Among 14 crystals that contain lanthanum, one with a density of states near the Fermi level of 0.292 states/eV per atom within 0.030 states/eV per atom is the goal. We compute the density of states near the Fermi level candidate by candidate with PBE in Quantum ESPRESSO. Each candidate's mean atomic mass is known in advance, as the following table shows.

```
candidate      structure  mean atomic mass (u)
LaAg3Si2          P6/mmm                  86.4
La2Pd3IrSn4         P4mm                 126.4
La2CuIrSb4         P-4m2                 127.6
La2VMnO6          P4/mmm                  48.0
RbLaRu2O6         P4/mmm                  52.3
LaRu2As2          I4/mmm                  98.2
La2MnAlO6            R-3                  45.6
LaCo2Ge2          I4/mmm                  80.4
Ba3La2Bi3          P-4m2                 164.6
LaMoGe3         P6_3/mmc                  90.5
La2InNi2          P4/mbm                 102.0
La2CoO4           I4/mmm                  57.2
LaRu2        cubic Laves                 113.7
LaZnAg             P-6m2                 104.1
```

Among crystals that contain lanthanum, a higher mean atomic mass mostly goes with a higher density of states near the Fermi level, as earlier results show. The search uses this to pick candidates. First in line is LaRu2As2, with a calculated density of states near the Fermi level of 0.530 states/eV per atom. Since the value is too high, the search moves to LaCo2Ge2, whose mean atomic mass is lower at 80.4 u. Its result is 0.876 states/eV per atom. For LaCo2Ge2, the value moves the wrong way despite its mean atomic mass, which shows the limits of the rule of thumb. The search continues. Since the value is too high, the search moves to La2MnAlO6, whose mean atomic mass is lower at 45.6 u. Its result is 0.302 states/eV per atom. The search therefore ends with this crystal, after three runs.